The search covers 11 crystals of three elements. Target: a band gap of 3.81 eV, within 0.20 eV. Each run is one revPBE+D3(BJ) calculation in GPAW 26.7.0 for one candidate. We already know the formation energy of every candidate from earlier calculations. Here they are.

```
candidate,formation energy (eV/atom)
Ga2AsP (Pmn2_1),-0.301
InB3N4 (P3m1),-0.283
Cs2IF (R-3m),-2.202
Ga2SbN (P3m1),0.202
MgCdSe2 (I-42d),-0.854
GaInSe2 (R3m),-0.493
In2SeS (P-6m2),-0.549
In4SeS3 (P3m1),-0.589
Cs2ClF (R-3m),-2.389
Cs2BrF (R-3m),-2.315
Ga2AsN (P3m1),-0.036
```

Among crystals of three elements, earlier results link formation energy and band gap: those with a higher formation energy mostly have a smaller band gap. This helps us pick. First candidate: Cs2ClF. Result: 5.23 eV. This is too high. So the next crystal should have a higher formation energy. We take Cs2IF, with formation energy −2.202 eV/atom. It gives 3.84 eV. So the search ends with this crystal, close enough to 3.81 eV.